The task is to find the biaxial strain in the (11-20) plane at which Sc2GaBi3 (P-6m2) has a volume per atom of 28.620 Å³, to within 0.010 Å³. The answer is sought through PBE calculations in VASP 6.6.1. Only the settings -2.25, -1.5, -0.75 and 0 % may be used for the runs.

At -0.75 %, the starting point, the result is 28.797 Å³. It is known that stretching a crystal usually gives it more volume. With the current value too high, the appropriate next setting is therefore -2.25 %, giving 28.616 Å³.

This falls within the tolerance of the target, so the search ends. Interpolated between the calculated points, a value of exactly 28.620 Å³ lies at about -2.217 %.